**The electron affinity of films that contain aluminium and the search for a prescribed value**

One of 13 films that contain aluminium with an electron affinity of 3.028 eV, within a tolerance of 0.060 eV, is sought. The candidates are calculated in turn with PBE+D3(BJ), using SIESTA. The geometries had been obtained in advance by relaxation with PBE.

For each candidate, the band gap has already been calculated. The values are given below.

```
candidate          crystal structure    film  band gap (eV)
Ga3AlAs4(010)                     Cm   4.1 Å           1.79
Al3GaAs3P(11-20)                 R3m   6.0 Å           0.38
AlGaCu2O4(11-20)               P-3m1   4.4 Å           0.93
AlGaPN(11-20)                    R3m   3.5 Å           2.51
Al4InAs2P3(11-20)                R3m   8.0 Å           1.33
Al2GaAsP2(010)                  Imm2  17.8 Å           1.01
Al3BP4(010)                       Cm   7.4 Å           1.62
AlGa2B2P5(11-20)                 R3m   7.2 Å           0.96
AlIn4As3P2(11-20)                R3m   8.5 Å           1.26
InAlN2(100)                   Pna2_1  11.5 Å           0.96
AlN(10-10)                  wurtzite   5.4 Å           2.62
Al2Ga3Sb5(100)                 I-4m2   4.4 Å           1.12
Al3Ga2As5(100)                 I-4m2   6.1 Å           0.35
```

The choice is guided by a trend seen in earlier results for films that contain aluminium: among them, a larger band gap mostly goes with a smaller electron affinity.

The calculation is first performed for AlGaPN(11-20), yielding an electron affinity of 3.219 eV. The value is too high. The next candidate is therefore AlN(10-10), whose band gap is larger, at 2.62 eV, and for which 3.017 eV is obtained. The target of 3.028 eV is met within the tolerance, and the search among the crystals ends here.